Matching a wanted volume per atom within crystals that contain lutetium

This search looks for a crystal with a volume per atom of 18.5 Å³, within 0.7 Å³, among 13 crystals that contain lutetium. Each candidate in turn gets a PET-MAD-S 1.6 calculation in UPET 0.3.1.

The mean atomic mass of each candidate is already known and appears in the table below.

\begin{tabular}{lrr}
\hline
candidate & structure & mean atomic mass (u) \\
\hline
LuMn4Al8 & I4/mmm & 47 \\
CsLuF4 & R-3m & 64 \\
LuNb4AgO12 & P-1 & 47 \\
LuGaN2 & R-3m & 68 \\
LuScAs2O8 & I-4m2 & 41 \\
LuNi2B2C & I4/mmm & 54 \\
BaLu2Hf & P-6m2 & 166 \\
LuYAl4C4 & P4/m & 42 \\
LuVN2F2 & P-4m2 & 49 \\
Li2LuBiS4 & C2/m & 66 \\
LuBi & rock salt & 192 \\
LuAlIn2 & P4/mmm & 108 \\
LuScAs2 & P4/mmm & 92 \\
\hline
\end{tabular}

For crystals that contain lutetium, earlier results indicate that the mean atomic mass and the volume per atom mostly rise together. The search therefore picks candidates by their mean atomic mass.

1. We start with LuBi, which gives 29.5 Å³.
2. The result lies above the target. We move to a lower mean atomic mass and take LuScAs2 (92 u), which yields 21.6 Å³.
3. We next calculate LuNi2B2C, whose mean atomic mass of 54 u lies nearest to the estimate of about 53 u from a straight line through the last two results. It gives 10.4 Å³.
4. A linear estimate from the last two results points to a mean atomic mass near 81 u. The closest remaining candidate is LuGaN2, at 68 u, and it yields 11.3 Å³.

This concludes the search with no crystal found. The data collected so far, together with the rule that steers the search, require mean atomic mass between 68 u and 92 u for a crystal at 18.5 Å³. None of the remaining candidates meets this condition. The closest case is that of LuScAs2, at 21.6 Å³, and the search stops after four runs.